**Required biaxial strain in the (001) plane for a given density of states near the Fermi level of TiCrCN (Cm)**

For TiCrCN (Cm) I looked for the biaxial strain in the (001) plane that gives a density of states near the Fermi level of 0.40 states/eV per atom, accepting a deviation of up to 0.01 states/eV per atom. The calculations were done with PBEsol in CP2K 2026.2. Runs are available only at -2.4, -1.2, 0, +1.2 and +2.4 %.

The first run, at 0 %, gives 0.34 states/eV per atom. That is too low, and one run does not tell me which direction to go, so I tried +2.4 % next. It gives 0.31 states/eV per atom.

The change went the wrong way, so the next setting is −1.2 %, on the opposite side. It yields 0.37 states/eV per atom. From the last two runs, a linear estimate points to about −3.0 %, so I chose −2.4 % as the nearest available setting. It gives 0.40 states/eV per atom. The result is within tolerance of the target, so no further runs are needed. Total: four runs.